This section concerns the share of N replaced by P needed for the lattice parameter c of HfTi3N4 (Pmmm) to reach 6.1459 Å, within a tolerance of 0.0100 Å. I ran PET-OMAD-S calculations in UPET 0.3.1 at successive settings. Calculations can be carried out only at the following settings: 0, 6.25, 12.5 and 25 %.

I started the search at 0 %, which gave 6.0722 Å.
My first run, at an end of the range of settings, fell short of the target. With every remaining setting on one side of it, I continued with 6.25 % and obtained 6.1435 Å.
With this value inside the tolerance, I stopped the search after two runs in total.